In this exercise, we look for the number of layers at which Ga2TeSe (R3m) has a minimum direct gap of 1.384 eV, to within 0.050 eV. The calculations use PBEsol+D3 in SIESTA. All calculations start from structures relaxed beforehand with PBE+D3(BJ). The settings you can choose from are 1, 2, 3 and 4 layers, and nothing in between can be run.

Starting at 4 layers, we obtain 0.404 eV. Our first run sat at the end of the range of settings, and its value came out too low. Only settings on one side remain, so we try 2 layers next, which gives 0.971 eV. The direction was right, the step too small. At 1 layer, further along, the result is 1.368 eV. That meets the target of 1.384 eV within the tolerance, and the search ends.

For reference, the following table collects every run from this section in the order they were done.

```json
[
  {"layers": 4, "minimum direct gap (eV)": 0.404},
  {"layers": 2, "minimum direct gap (eV)": 0.971},
  {"layers": 1, "minimum direct gap (eV)": 1.368}
]
```